I wanted to find which of 14 crystals that contain copper has a volume per atom of 18.2 Å³, within 0.4 Å³, calculating the volume per atom for one candidate at a time with LDA in Quantum ESPRESSO. The table below lists the mean atomic mass of each candidate, which was already known.

```
candidate            mean atomic mass (u)
Al3Cu (Cu3Au type)                     36
CuIr3 (Cu3Au type)                    160
LiCu2Si (Heusler)                      41
MgCuO2 (I4_1/amd)                      30
Cu3AsSe4 (I-42m)                       73
CuRu (CsCl type)                       82
Zr3Al3Cu2Pt (P-62m)                    75
ScAlCu2O4 (P-3m1)                      33
Cu2HgSiS4 (I-42m)                      61
Sc4CuAg3 (Im-3m)                       71
Cu3Ir (Cu3Au type)                     96
Ba2CuBrO2 (R-3m)                       75
CuO2 (R-3m)                            32
GaCuO2 (R-3m)                          41
```

To choose among the candidates, I rely on earlier results for crystals that contain copper, which show that those with a higher mean atomic mass mostly have a larger volume per atom.

Starting candidate: Ba2CuBrO2, result 24.6 Å³. Since the value exceeds the target, I took MgCuO2, whose mean atomic mass is lower at 30 u. The result was 9.1 Å³. From a straight line through the last two results, the target lies at a mean atomic mass of about 56 u. The run for Cu2HgSiS4, the nearest remaining candidate at 61 u, gave 18.2 Å³. This crystal is the one I was looking for.